**SiC (P6_3mc): setting the mean nearest-neighbour distance by varying the shear strain between [1-100] and [11-20]**

The aim is to find the shear strain between [1-100] and [11-20] that brings the mean nearest-neighbour distance of SiC (P6_3mc) to 1.8723 Å, with a tolerance of 0.0007 Å. Runs were done with PBEsol in VASP. Only a fixed set of settings can be used for the runs, namely 0, +1.5, +3 and +4.5 %.

The first run, at 0 %, gives 1.8856 Å. The first run was made at an extreme of the available settings, and its result was too high. Only settings on one side therefore remain, so +1.5 % was tried next. This gave 1.8809 Å. From a straight line through the two most recent results, the target should be met near +4.2 %. The run was made at +4.5 %, the nearest possible setting, giving 1.8720 Å. That lies within the tolerance, and no further runs were needed.